Finding among crystals of space group P3m1 a crystal with a target longitudinal speed of sound

We searched among 11 crystals of space group P3m1 for one with a longitudinal speed of sound of 4.778 km/s, within 0.090 km/s, calculating the longitudinal speed of sound of one candidate at a time with PET-MAD-S 1.6 in UPET 0.3.1.

Before the search, we gathered the volume per atom of each candidate from earlier calculations:

```
candidate    volume per atom (Å³)
InBSbAs                      23.0
GaBSbP                       19.2
InBSbP                       21.7
In6PN5                       17.0
Zn5HgTe4Se2                  27.6
GaCuSeS                      20.6
AlBSbP                       19.5
MgZn2Te2Se                   28.1
InBP2                        18.1
Mg5Hg3SeS7                   24.4
HgGeBi2                      35.9
```

Among crystals of space group P3m1, earlier results showed that the longitudinal speed of sound was mostly lower where the volume per atom was larger. The search followed this trend. For the first candidate, Zn5HgTe4Se2, the calculation gave 3.614 km/s. The last value fell short of the target, so InBSbP, with its smaller volume per atom of 21.7 Å³, was calculated next, giving 4.999 km/s. Treating the last two results as lying on a straight line suggested a volume per atom of about 22.6 Å³, so InBSbAs, with 23.0 Å³, was calculated next, yielding 4.521 km/s. The search was closed after three runs. Based on what had been computed and on the rule that steered the choice of candidates, a volume per atom between 21.7 Å³ and 23.0 Å³ was expected for the wanted crystal. No untried candidate fell between those bounds. The result nearest to the goal was 4.999 km/s, obtained for InBSbP.